To find a Young's modulus of 33.2 GPa within 6.0 GPa among 10 crystals of space group P3m1, the candidates are calculated one by one with PBEsol in the unnamed plane-wave code.

The mean nearest-neighbour distance of the candidates, as obtained in earlier calculations, is summarised in the following table.

```
candidate   mean nearest-neighbour distance (Å)
Cd5HgTe6                                   2.81
MgHg3S4                                    2.51
Zr2TaSiC4                                  2.03
ZnCdSe2                                    2.49
Hg4Se3S                                    2.61
Mg4Si3SnN8                                 1.83
Al3CuPt                                    2.48
TaAlN2                                     1.94
MgZn5Te5S                                  2.56
AlGa3In2N6                                 1.96
```

Within crystals of space group P3m1, earlier results link a larger mean nearest-neighbour distance to a smaller value of Young's modulus in most cases. The candidates are chosen accordingly.

First, TaAlN2 is calculated, giving a Young's modulus of 197.8 GPa. To bring the value down, the next candidate is Hg4Se3S, with a larger mean nearest-neighbour distance of 2.61 Å. Its result is 39.1 GPa. This crystal matches the target 33.2 GPa, so the search stops here after two runs.